Find, with HSE06@PBE in GPAW, the biaxial strain in the (11-20) plane that gives GaN (wurtzite) a band gap of 3.18 eV within 0.04 eV. Each structure was first relaxed with LDA. Runs can be made at 0, +1.2, +2.4 and +3.6 % only.

At 0 %: 3.40 eV.

Since the first run, at an end setting, already gave a value that is too high, only one side is left. Next: +1.2 %, giving 3.17 eV.

The result is close enough to 3.18 eV, so the search is complete after two runs.

Interpolated, the value 3.18 eV itself lies at about +1.15 %.